### Biaxial strain in the (100) plane as a control on the density of WSnO5 (Pm)

The study seeks the biaxial strain in the (100) plane at which WSnO5 (Pm) has a density of 6.85 g/cm³, within 0.01 g/cm³. We run WC in SIESTA 5.4.2 to find it. Runs are available at -0.8, 0, +0.8 and +1.6 % and at no other setting.

Our first run uses +0.8 % and returns 6.69 g/cm³. The value so far is too low. Since stretching a crystal usually lowers its density, the search moves to 0 %, which gives 6.77 g/cm³. A straight line through the two latest points meets the target near -0.80 %. At -0.8 %, the closest available setting, we obtain 6.85 g/cm³. The result lies within the tolerance, which ends the search after three runs.